# A crystal with a set effective electron mass, sought among crystals that contain magnesium

The 8 candidates are crystals that contain magnesium, and the aim is an effective electron mass of 0.29 mₑ within 0.02 mₑ. Calculations use PBE+D3 in SIESTA, one candidate per run. The geometries used here come from an earlier relaxation with PBE.

Known minimum direct gap of the candidates, from previous calculations:

```
candidate	structure	minimum direct gap (eV)
MgZn2CdO4	R3m	0.56
MgZn2CdTe4	Pm	1.28
Mg3B2Se6	Pnnm	1.49
Mg2SiSnN4	I-4	2.44
MgZn5O6	Cm	1.25
Mg4CdO5	Immm	2.65
Mg3B2S6	Pnnm	1.94
Mg3Zn3Cd2O8	P3m1	0.72
```

Previous results for crystals that contain magnesium indicate that a larger minimum direct gap mostly comes with a larger effective electron mass. Candidates were chosen with this in mind.

The first candidate is Mg2SiSnN4, with an effective electron mass of 0.25 mₑ. The result is too low, so a crystal with a larger minimum direct gap is taken next: Mg4CdO5, with 2.65 eV. It gives 0.30 mₑ. This crystal is the one sought, and the search ends.